Among 13 crystals that contain magnesium, I looked for one with a formation energy of -2.0496 eV/atom (within 0.1000 eV/atom), calculating the candidates one after another with MACE-MPA-0+D3(BJ) in MACE. Here are the values of mean nearest-neighbour distance for the candidates, all from earlier calculations:

```json
[
  {"candidate": "LaMg2TaO6", "structure": "R-3", "mean nearest-neighbour distance (Å)": 2.05},
  {"candidate": "MgZnGa4O8", "structure": "F-43m", "mean nearest-neighbour distance (Å)": 1.99},
  {"candidate": "BaNa2MgPNO8", "structure": "P3", "mean nearest-neighbour distance (Å)": 1.73},
  {"candidate": "Mg4Zn3O7", "structure": "R3m", "mean nearest-neighbour distance (Å)": 2.12},
  {"candidate": "MgZn3CdTe5", "structure": "R3m", "mean nearest-neighbour distance (Å)": 2.68},
  {"candidate": "Mg2ZnCdS4", "structure": "C2/m", "mean nearest-neighbour distance (Å)": 2.57},
  {"candidate": "MgHfAl2O6", "structure": "R32", "mean nearest-neighbour distance (Å)": 1.91},
  {"candidate": "Mg2BrCl3", "structure": "P-1", "mean nearest-neighbour distance (Å)": 2.53},
  {"candidate": "CaMgFeH6", "structure": "F-43m", "mean nearest-neighbour distance (Å)": 1.74},
  {"candidate": "CaMg2I6", "structure": "C2/m", "mean nearest-neighbour distance (Å)": 2.94},
  {"candidate": "Mg2ZnCdSe2S2", "structure": "C2/m", "mean nearest-neighbour distance (Å)": 2.61},
  {"candidate": "MgSiO3", "structure": "C2/c", "mean nearest-neighbour distance (Å)": 1.70},
  {"candidate": "Mg3ZnO4", "structure": "C2/m", "mean nearest-neighbour distance (Å)": 2.10}
]
```

Since earlier results for crystals that contain magnesium show that a larger mean nearest-neighbour distance mostly comes with a higher formation energy, that relation is used to decide which candidate to try. MgZnGa4O8 was calculated first and gives a formation energy of -2.1856 eV/atom. The result is too low, so a crystal whose mean nearest-neighbour distance is larger comes next. That is LaMg2TaO6 (2.05 Å), which gives -3.1172 eV/atom. For LaMg2TaO6 the value went the wrong way despite the rule of thumb, which shows that the mean nearest-neighbour distance alone does not decide the outcome. Even so, the search goes on. As the result lies below the target, the search continues with Mg2BrCl3, where the mean nearest-neighbour distance is larger at 2.53 Å, and obtains -2.0190 eV/atom. This is the one we were after, which ends the search after three runs.